The task is to find the strain along [0001] under uniaxial stress at which BaBiO3 (R-3) has a density of 8.06 g/cm³, to within 0.01 g/cm³. The density is calculated with PBEsol in VASP. Runs are possible at -3, -2, -1 and 0 % and at no other setting.

The first run, at 0 %, gives 7.99 g/cm³.

It is known that stretching a crystal usually lowers its density. Since the value so far is too low, this points the search toward -1 %, and that setting gives 8.02 g/cm³.

A straight line through the last two runs reaches the target at about -2.3 %. The nearest available setting is -2 %, which gives 8.06 g/cm³.

This meets the target of 8.06 g/cm³ within the tolerance, and the search ends.